Finding the pressure that gives ReMoS6 (P4/m) a chosen density

Our task is to find the pressure at which ReMoS6 (P4/m) has a density of 4.95 g/cm³, within 0.01 g/cm³. Calculations with PBEsol, run in VASP 6.6.1, will answer it. We can carry out runs at 0, 2, 4, 6 and 8 GPa and at no other settings.

Our first calculation is made at 0 GPa. It gives 4.87 g/cm³.

So far the value is too low. Physics gives a clear hint here: pressure raises the density. Following that hint, we move to 4 GPa and obtain 5.02 g/cm³.

By a straight-line estimate from the two latest runs, we need about 2.1 GPa. The closest setting is 2 GPa, which gives 4.95 g/cm³.

This result lies within the tolerance, which completes the search.